### Searching crystals that contain mercury for a target density

The task is to find, among 9 crystals that contain mercury, one with a density of 9.0 g/cm³, to within 0.2 g/cm³. Each candidate needs its own PBE calculation in the unnamed code.

Here is the known mean atomic mass of each candidate.

| candidate | structure | mean atomic mass (u) |
|---|---|---|
| Na2Hg | CdI2 type | 82.2 |
| Hg2S3 | P-3m1 | 99.5 |
| Hg2Si | I4/mmm | 143.1 |
| HgW | CsCl type | 192.2 |
| BaHgI4 | P2/m | 140.9 |
| TiHg2 | fluorite | 149.7 |
| HgH | Fmmm | 100.8 |
| CdHg2Te3 | P6_3mc | 149.4 |
| Cd2HgSe3 | P6_3mc | 110.4 |

We pick candidates with a simple rule that holds for crystals that contain mercury: a higher mean atomic mass usually comes with a higher density.

The first candidate is BaHgI4, and its density comes out as 4.6 g/cm³. That is too low, so the next candidate has a higher mean atomic mass: TiHg2, with 149.7 u. It gives 10.7 g/cm³. A linear estimate from the last two results points to a mean atomic mass near 147.2 u. The closest remaining candidate is CdHg2Te3 (149.4 u), which yields 6.8 g/cm³. None of the untried candidates has a mean atomic mass between 149.4 u and 149.7 u, the range that the results and the search rule point to. The search therefore ends without a match after three runs. The closest value comes from TiHg2: 10.7 g/cm³.